## Finding the biaxial strain in the (100) plane that gives Ga (Cmce) the desired mean nearest-neighbour distance

The search described below seeks the biaxial strain in the (100) plane at which Ga (Cmce) has a mean nearest-neighbour distance of 2.55 Å, within 0.01 Å, with every run done with PBE in VASP 6.6.1. Runs are available at 0, +1.2, +2.4 and +3.6 % and at no other settings, which means the setting in question can only be one of these.

The first run, at 0 %, gives 2.53 Å. It is known that stretching a crystal usually moves its atoms apart. With the current value too low, this pointed the search toward +1.2 %, and the run there gave 2.55 Å. This lies within the tolerance, so the search ends here after two runs.